Aim: among 15 crystals of four elements, find one with a maximum zone-centre phonon frequency without LO shift of 317.3 cm⁻¹ (tolerance 20.0 cm⁻¹). Each candidate is calculated in turn with PET-OMat-S+D3(BJ), using UPET. Candidates with their known mean atomic mass:

```
candidate	structure	mean atomic mass (u)
CdHgTeS	P3m1	118.2
WMoTeS3	P3m1	83.9
ZnAgPS4	I-4	47.5
Mo4Te2Se3S3	P3m1	81.0
Ga5InBi3As3	P3m1	109.6
Ti2BrN2Cl	R3m	39.9
KNaNiF4	I4mm	28.1
HfSnSe2S2	P2/m	86.5
YScAlN3	P3m1	33.8
K4PbTeC	R3m	71.9
BiSbSe2I2	P2_1/m	123.7
Al3Ga2As3P2	Imm2	50.7
ZrHfSnS6	P3m1	64.5
Ag2BiSbS4	C2/m	84.3
Al4TeSe2S	R3m	53.2
```

For crystals of four elements, a higher mean atomic mass has mostly gone with a lower maximum zone-centre phonon frequency without LO shift in earlier results. This guides the choice here.

First candidate: KNaNiF4, maximum zone-centre phonon frequency without LO shift 488.5 cm⁻¹. That is above the target. Moved to a higher mean atomic mass with ZrHfSnS6, at 64.5 u. Result: 360.6 cm⁻¹. The last two results, joined by a straight line, meet the target at a mean atomic mass of about 76.8 u. Of the remaining crystals, Mo4Te2Se3S3 (81.0 u) is closest. It gives 443.0 cm⁻¹. This went the wrong way. Mo4Te2Se3S3 does not follow the rule, so there is more to it than the mean atomic mass. Search continues. Going to a higher mean atomic mass because the value is too high: CdHgTeS, mean atomic mass 118.2 u, result 257.5 cm⁻¹. A straight line through the last two results puts the target at a mean atomic mass of about 106.2 u. Nearest of those left is Ga5InBi3As3, at 109.6 u, and it gives 241.3 cm⁻¹. Ga5InBi3As3 breaks the rule of thumb, moving away from the target. So the mean atomic mass does not settle the matter by itself. Carrying on. Since the last result is too low, tried HfSnSe2S2 (a lower mean atomic mass, 86.5 u) and got 307.2 cm⁻¹. This is the crystal sought (target 317.3 cm⁻¹). Search stopped after six runs.